# Shear strain between [11-20] and [0001] as a means of setting the mean nearest-neighbour distance of BaSi2 (CdI2 type)

We determine the shear strain between [11-20] and [0001] at which the mean nearest-neighbour distance of BaSi2 (CdI2 type) reaches 2.711 Å to within 0.002 Å, using MACE-MPA-0 calculations performed with MACE. The set of settings at which runs were possible comprises 0, +1.5, +3 and +4.5 % and no others.

A first calculation is made at +1.5 %, giving 2.734 Å.
The value lies above the target. To establish the direction of change, a second run at +4.5 % is made, giving 2.711 Å.
With this result inside the tolerance, the search is complete after two runs in total.